The aim was to find, among 11 crystals of space group P3m1, one whose effective electron mass is 0.300 mₑ to within 0.030 mₑ. I used r2SCAN in GPAW 26.7.0 and calculated one candidate at a time.

The following table shows, for every candidate, the minimum direct gap known from earlier calculations.

```
candidate	minimum direct gap (eV)
CaZn5O6	1.2
LuYO3	4.8
ScAlAs2	2.0
Zn5PbTe6	1.4
Mg5HgS6	1.9
InB2PN2	0.5
AlGa4InAs6	0.6
BeCd5Se3S3	1.2
MgZn2CdS4	2.2
Ga5InAs3P3	1.2
YAlN2	2.9
```

I relied on a trend seen in earlier results for crystals of space group P3m1: where the minimum direct gap is larger, the effective electron mass is mostly larger as well.

My first calculation was for InB2PN2. The result is 0.228 mₑ. The result lies below the target, so the next candidate was AlGa4InAs6, with a larger minimum direct gap of 0.6 eV. Its result is 0.055 mₑ. The rule of thumb failed for AlGa4InAs6, whose result moved away from the target. The minimum direct gap is not the only factor, so I went on with the search. Since the result is too low, the next candidate has a larger minimum direct gap. I chose Mg5HgS6 (1.9 eV), which gives 0.303 mₑ. This crystal is the one I was looking for.